The question here is at which biaxial strain in the (100) plane the density of AlGaInSb3 (Imm2) reaches 4.930 g/cm³, to within 0.010 g/cm³. We answer it with PET-OMat-S calculations in UPET. Keep in mind that the search is limited to the settings -1, 0, +1 and +2 %, because runs can only be carried out at these.

The first run, at 0 %, gives 4.961 g/cm³.

The result so far is too high. Since stretching a crystal usually lowers its density, the next setting should lie on the side that corrects this, so we ran +1 %, which gave 4.895 g/cm³. Here the search stops without success. Settings 0 % and +1 % sit next to each other, and their results fall on either side of 4.930 g/cm³, but neither is close enough. The nearer one is 0 %, which gave 4.961 g/cm³. Drawing a straight line between the two results puts the target at roughly +0.5 %.